We looked for the biaxial strain in the (100) plane at which the volume per atom of SiGe3 (C2/m) comes to 22.22 Å³, give or take 0.05 Å³. All runs were done with PET-OMAD-S in UPET. Runs exist for -1.6, -0.8, 0, +0.8 and +1.6 % and for no other settings.

We start at 0 %, which gives 21.97 Å³. So far the result is too low. We know that stretching a crystal usually gives it more volume, so the search moves to +1.6 %. That run gives 22.51 Å³. The last two points, joined by a straight line, hit the target at about +0.74 %. At +0.8 %, the nearest setting on offer, the result is 22.24 Å³. It is within the tolerance, so the search is done after three runs.